Calculations with Stillinger-Weber in LAMMPS are used to determine the biaxial strain in the (110) plane at which the volume per atom of Zn2TeS (P-4m2) equals 23.900 Å³, within a tolerance of 0.020 Å³. Only the settings -2.25, -1.5, -0.75 and 0 % can be used in the calculations.

A first calculation is made at 0 %. The result is 24.223 Å³. It is known that stretching a crystal usually gives it more volume. With the present value too high, the search therefore continues with -0.75 %, and the result is 24.067 Å³.

From the last two runs, a linear estimate gives about -1.55 %. The next run is made at -1.5 %, the setting closest to it, with the result 23.907 Å³. This agrees with the target of 23.900 Å³ within the tolerance, which concludes the search after three runs.